It was to be determined which of 11 crystals that contain fluorine has a minimum direct gap of 3.531 eV within 0.200 eV. Candidates were calculated one after the other using CP2K at the optB88-vdW level. The volume per atom of each candidate is known from earlier calculations and is listed below.

```
candidate   structure  volume per atom (Å³)
NaF         rock salt                 12.46
BaClF          P4/nmm                 23.93
Cs2PtH3F3        Fmm2                 19.01
NaHF2            R-3m                 12.15
Cs2PtCl3F3       Fmm2                 25.02
NaBF4            Cmcm                 12.06
CdF2         fluorite                 13.56
BaBrF          P4/nmm                 26.04
KAgF4          I4/mcm                 16.53
NaLiMg2F6        Amm2                 10.77
ScZn2Se3F       P-6m2                 18.14
```

The selection is guided by earlier results for crystals that contain fluorine, in which a larger volume per atom mostly went with a smaller minimum direct gap.

1. The search was started with NaLiMg2F6. Its minimum direct gap was found to be 6.834 eV.
2. Since the last result was too high, a candidate with a larger volume per atom was taken. For ScZn2Se3F (18.14 Å³), 1.237 eV was obtained.
3. Drawing a straight line through the previous two results pointed to a volume per atom of about 15.12 Å³. Among those left, KAgF4 (16.53 Å³) was closest. Its result was 1.877 eV.
4. A linear estimate from the last two results placed the target at a volume per atom of about 12.37 Å³. The nearest candidate left was NaF (12.46 Å³), which gave 6.360 eV.
5. A linear estimate from the last two results indicated a volume per atom of about 15.03 Å³. The nearest remaining candidate, CdF2 (13.56 Å³), yielded 3.472 eV.

The target of 3.531 eV is thus met within the tolerance, and the search is concluded after five runs.